The question is which of 10 crystals of space group P-42m has an elastic constant C33 within 10.00 GPa of 79.09 GPa. Calculations with MACE-MPA-0 in MACE 0.3.16 are made for one candidate after another. The volume per atom of each candidate is known from earlier calculations. The following table lists these values.

| candidate | volume per atom (Å³) |
|---|---|
| AlGaIn2As4 | 26.6 |
| Si6GeSn | 22.5 |
| ZrHf2MoO8 | 11.3 |
| Ga2FeTe4 | 31.2 |
| Hf2TiNbO8 | 10.8 |
| AlGaIn2P4 | 23.6 |
| CaBe6CdS8 | 17.7 |
| AlGaB2N4 | 8.3 |
| Si6SnPb | 24.5 |
| Si6SnC | 18.8 |

Earlier results for crystals of space group P-42m point to a relation between volume per atom and elastic constant C33. A larger volume per atom mostly comes with a lower elastic constant C33. The search is guided by this relation.

1. Beginning with Si6SnPb, the calculated elastic constant C33 is 94.05 GPa.
2. Since the result is too high, AlGaIn2As4 is chosen next for its larger volume per atom of 26.6 Å³. It yields 82.25 GPa.

This crystal is therefore the one that was sought.